Searching crystals of space group I4/mmm that contain copper for a target elastic constant C13

Here the task is to find, among 14 crystals of space group I4/mmm that contain copper, a crystal with an elastic constant C13 of 128.7 GPa, within 5.0 GPa. The elastic constant C13 is calculated in MACE 0.3.16 with MACE-MPA-0, candidate by candidate.

The table below lists the formation energy of each candidate, taken from calculations made earlier.

```
candidate   formation energy (eV/atom)
CuIr2                             0.10
Co2Cu                             0.11
Ta3Cu4                            0.06
AlCd2Cu5                         -0.04
Al6Cu2Ru                         -0.25
LaCu2PS2                         -0.49
ScCu2PS2                         -0.51
Ce2CuO4                          -2.84
Fe5Cu3                            0.14
CuPd3                            -0.06
YCu2PS2                          -0.52
Cu2Ir                             0.15
Ba2La2CuO6                       -2.63
Ti2InCu                          -0.09
```

Among crystals of space group I4/mmm that contain copper, a higher formation energy has mostly gone together with a higher elastic constant C13 in earlier results, and the choice of candidates follows this trend.

ScCu2PS2 is taken first, with a result of 47.4 GPa. This is too low, so a crystal with a higher formation energy comes next: Fe5Cu3, with a formation energy of 0.14 eV/atom. It gives 130.3 GPa. It is thus the crystal that was looked for.